For TiRh (P4/mmm) I wanted the biaxial strain in the (001) plane at which the Fermi velocity reaches 3.43 ×10⁵ m/s, within 0.01 ×10⁵ m/s. I searched for it with PW91 calculations in GPAW. The available settings are 0, +1.2, +2.4 and +3.6 %. No runs are possible between or beyond these values.

My first run was at 0 %. It gave 3.51 ×10⁵ m/s. My first run used a setting at one end of the available range, and its value was already too high. That left only the settings on one side, so I ran +2.4 % next, which gave 3.40 ×10⁵ m/s. Following a straight line through the last two runs leads to about +1.7 %. The nearest available setting, +1.2 %, gave 3.44 ×10⁵ m/s. Since this lies within the tolerance, no further runs were needed. The search took three runs in total.

The runs described above appear in the table below, earliest first.

| strain (%) | mean Fermi velocity (×10⁵ m/s) |
|---|---|
| 0 | 3.51 |
| 2.4 | 3.40 |
| 1.2 | 3.44 |